At which biaxial strain in the (0001) plane does the volume per atom of Co2RhRu (P3m1) come to 12.844 Å³? The answer is found by calculations with PET-OMat-S in UPET 0.3.1. A deviation of up to 0.030 Å³ is accepted. Only the settings -1.5, -0.75, 0, +0.75 and +1.5 % are available for runs.

The search starts at 0 %. The result is 12.593 Å³. The value so far is too low. Since stretching a crystal usually gives it more volume, the next setting is taken from the side this points to. That setting is +1.5 %. It gives 12.842 Å³. This meets the tolerance. The workflow ends the search.